Candidates come from a set of 12 films with (001) faces that contain carbon, and PBE calculations in Quantum ESPRESSO give the density of states near the Fermi level of each in turn until one reaches 0.151 states/eV per atom, within 0.020 states/eV per atom.

For each candidate, earlier calculations supply the mean nearest-neighbour distance, shown in the table that follows.

| candidate | crystal structure | film | mean nearest-neighbour distance (Å) |
|---|---|---|---|
| Zr3CN2(001) | Immm | 9.9 Å | 2.2376 |
| NbC(001) | rock salt | 11.2 Å | 2.1852 |
| ZrTiC2(001) | – | 9 Å, Zr at the surface | 2.1526 |
| HfC(001) | rock salt | 7.0 Å | 2.2777 |
| Zr3Nb2C5(001) | – | 12 Å, Nb at the surface | 2.1984 |
| Zr2Ta3C5(001) | – | 11 Å, Zr at the surface | 2.2335 |
| Nb5CN4(001) | I4/m | 4.4 Å | 2.1543 |
| Ta2MoC3(001) | – | 13 Å, Mo at the surface | 2.1648 |
| ZrHf2C3(001) | Immm | 9.9 Å | 2.2318 |
| Zr3Ta2C5(001) | – | 12 Å, Ta at the surface | 2.2008 |
| Nb2VCN2(001) | I4/mmm | 6.7 Å | 2.0918 |
| Ti2C(001) | Fd-3m | 4.3 Å | 2.0928 |

Among films with (001) faces that contain carbon, a larger mean nearest-neighbour distance mostly goes with a lower density of states near the Fermi level, according to earlier results. The search uses this to choose among the candidates.

1. The first candidate is Ti2C(001), with a density of states near the Fermi level of 0.622 states/eV per atom.
2. Since the value is too high, the next choice is Zr3CN2(001), with a larger mean nearest-neighbour distance of 2.2376 Å. The calculation returns 0.435 states/eV per atom.
3. The result lies above the target. We move to a larger mean nearest-neighbour distance and take HfC(001) (2.2777 Å), which yields 0.160 states/eV per atom.

With this result, the crystal matches the target, and the search finishes.